The question is at what pressure the volume per atom of Sc2PBr (P4/mmm) equals 17.346 Å³, give or take 0.090 Å³. Each run is a PBEsol calculation in VASP. The available settings are 0, 4, 8 and 12 GPa, and no others.

Run one is at 0 GPa and yields 18.031 Å³. So far the result is too high. We know that pressure lowers the volume per atom. That points to 8 GPa, which gives 16.703 Å³. Going by a straight line through the last two results, the target should be near 4.1 GPa. At 4 GPa, the nearest setting, we get 17.301 Å³. Close enough to the target of 17.346 Å³. The search ends after three runs.